**Identification of a crystal with a specified volume per atom among crystals that contain scandium**

Among 10 crystals that contain scandium, a crystal with a volume per atom of 14.51 Å³ (tolerance 0.20 Å³) was sought. Each candidate was calculated in turn with SevenNet-l3i5 in SevenNet. The table below gives the known mean atomic mass for every candidate.

| candidate | mean atomic mass (u) |
|---|---|
| ScNbSiGe (Pmc2_1) | 59.6 |
| YSc2Ga2N5 (I-4m2) | 38.8 |
| ScBiO3 (Pnma) | 60.4 |
| KScSn2O6 (Amm2) | 41.7 |
| ScAlO3 (R32) | 24.0 |
| Sc3In5N8 (Cmm2) | 51.3 |
| YScInN3 (Imm2) | 48.5 |
| CuScO2 (R-3m) | 35.1 |
| Sc4Al3GaO12 (R3) | 26.1 |
| ScIn3Si4O14 (C2) | 33.0 |

For crystals that contain scandium, earlier results indicated that the volume per atom was mostly larger where the mean atomic mass was higher. The search made use of this.

The first candidate was YScInN3, with a volume per atom of 13.19 Å³.

The value was below the target. ScNbSiGe followed, with a higher mean atomic mass of 59.6 u, and yielded 17.19 Å³.

A straight line through the last two results put the target at a mean atomic mass of about 52.2 u. Of the remaining candidates, Sc3In5N8 came nearest (51.3 u) and gave 15.53 Å³.

The search ended without a match. Based on the results so far and the rule that guided the search, the wanted crystal was expected to have a mean atomic mass between 48.5 u and 51.3 u, but none of the untried candidates fell in that range. The closest result was that of Sc3In5N8, at 15.53 Å³.